At what strain along [11-20] under uniaxial stress does Sc3Se3N (P-62m) arrive at a mean nearest-neighbour distance of 2.3087 Å, give or take 0.0007 Å? The search below answers this with PBEsol calculations in VASP. Because runs can only be performed at -1.5, 0, +1.5 and +3 %, the question comes down to choosing among these settings.

The search begins at 0 %, where the result is 2.3140 Å. So far the result is too high. Physics offers a guide here: stretching a crystal usually moves its atoms apart. Following that hint, the next run uses −1.5 % and yields 2.3083 Å.

With that, the target of 2.3087 Å is met within the tolerance, and two runs turned out to be enough. To reach exactly 2.3087 Å, interpolation between the runs points to about −1.39 %.